Goal: an ionisation energy of 5.48 eV, within 0.05 eV, among 12 sheets that contain tungsten. One candidate per run, calculated with r2SCAN+D3(BJ) in VASP. Each candidate's mean nearest-neighbour distance, as obtained in earlier calculations, is given here.

```json
[
  {"candidate": "Cu2WS4", "form": "2 layers", "mean nearest-neighbour distance (Å)": 2.2513},
  {"candidate": "W2MoS6", "form": "single layer", "mean nearest-neighbour distance (Å)": 2.4044},
  {"candidate": "WS3", "form": "2 layers", "mean nearest-neighbour distance (Å)": 2.1918},
  {"candidate": "W2SeS3", "form": "single layer", "mean nearest-neighbour distance (Å)": 2.4242},
  {"candidate": "WMoTeSe3", "form": "2 layers", "mean nearest-neighbour distance (Å)": 2.5594},
  {"candidate": "WTeSe", "form": "4 layers", "mean nearest-neighbour distance (Å)": 2.6014},
  {"candidate": "W3MoS8", "form": "single layer", "mean nearest-neighbour distance (Å)": 2.4044},
  {"candidate": "WMoS4", "form": "single layer", "mean nearest-neighbour distance (Å)": 2.4023},
  {"candidate": "WSe2", "form": "2 layers", "mean nearest-neighbour distance (Å)": 2.5314},
  {"candidate": "W2MoSe2S4", "form": "single layer", "mean nearest-neighbour distance (Å)": 2.4281},
  {"candidate": "W2TeSe3", "form": "2 layers", "mean nearest-neighbour distance (Å)": 2.5624},
  {"candidate": "WMoTe4", "form": "single layer", "mean nearest-neighbour distance (Å)": 2.7215}
]
```

Earlier results for sheets that contain tungsten indicate that those with a larger mean nearest-neighbour distance mostly have a lower ionisation energy, and the search uses this.

The search starts with WS3, whose ionisation energy comes out as 5.97 eV.

The result lies above the target, so the search moves to a larger mean nearest-neighbour distance. Cu2WS4, at 2.2513 Å, gives 5.88 eV.

The last two results give a linear estimate of about 2.5157 Å for the mean nearest-neighbour distance, so WSe2, at 2.5314 Å, is next. It gives 5.17 eV.

This is too low, so the next candidate has a smaller mean nearest-neighbour distance: W2MoSe2S4, with 2.4281 Å. It gives 5.75 eV.

The search ended without a match. Based on the results so far and the search rule, the wanted crystal should have a mean nearest-neighbour distance between 2.4281 Å and 2.5314 Å, but no untried candidate falls in that range. The closest result was that of W2MoSe2S4, at 5.75 eV.